Calculations with r2SCAN in VASP 6.6.1 were used to determine at which pressure the band gap of SnPbSeS (Amm2) came to 0.90 eV, within 0.02 eV. Runs were possible at 0, 2, 4 and 6 GPa and at no intermediate or further settings.

The first run, at 2 GPa, gave 0.76 eV.

The value lay below the target, but one run did not indicate the direction of change. A second run at 4 GPa gave 0.65 eV.

Drawing a straight line through the last two results placed the target near -0.5 GPa. The closest setting available was 0 GPa, and it gave 0.89 eV.

The result lay within the tolerance of the target, so the search for 0.90 eV was complete after three runs.